This section determines the biaxial strain in the (010) plane for which Cu4Ag3Pt (Pmm2) has a density of 11.245 g/cm³, with a tolerance of 0.008 g/cm³. The calculations were done with VASP 6.6.1 at the r2SCAN level. Settings other than -0.75, 0, +0.75 and +1.5 % cannot be run.

Run 1 at +1.5 % gives 11.206 g/cm³.

Given that the present value is too low and that stretching a crystal usually lowers its density, the appropriate next setting is +0.75 %. It gives 11.249 g/cm³.

The result is within the tolerance, so no further runs are needed. Total: two runs.

Interpolated between the calculated settings, the point at which the value equals 11.245 g/cm³ lies at about +0.820 %.